The aim is to find, among 11 crystals that contain phosphorus, a crystal whose longitudinal speed of sound equals 3.57 km/s to within 0.10 km/s. Candidates are evaluated successively by MACE-MPA-0 calculations with MACE 0.3.16. Previously calculated values of the mean nearest-neighbour distance are available for all candidates and are reported in the table that follows.

| candidate | structure | mean nearest-neighbour distance (Å) |
|---|---|---|
| TaNb3P4 | Pmm2 | 2.514 |
| GaIn2As2P | I-4m2 | 2.554 |
| Y2Mg3P4 | P-43m | 2.648 |
| AlSbP2 | Cm | 2.427 |
| In8Sb3As3P2 | P3m1 | 2.687 |
| TaPO5 | P4/nmm | 1.621 |
| Nb4AsP3 | Cm | 2.532 |
| In6Sb3As2P | Cm | 2.778 |
| Al3Ga2As4P | Imm2 | 2.451 |
| Sr4Pd8BiSbAs4P2 | I4mm | 2.705 |
| In12BiSb4AsP6 | Cm | 2.646 |

Within crystals that contain phosphorus, a larger mean nearest-neighbour distance has mostly been found together with a lower longitudinal speed of sound in previous results, and this observation informs which candidate is examined next. For the first candidate, TaNb3P4, the calculation yields 6.79 km/s. This result is too high, so a crystal with a larger mean nearest-neighbour distance is chosen next: In6Sb3As2P, with a mean nearest-neighbour distance of 2.778 Å. It gives 3.15 km/s. From a straight line through the last two results, a mean nearest-neighbour distance of about 2.748 Å is expected to meet the target. The remaining candidate nearest to this is Sr4Pd8BiSbAs4P2, at 2.705 Å, giving 3.61 km/s. Accordingly, this is the crystal in question, and the search ends here.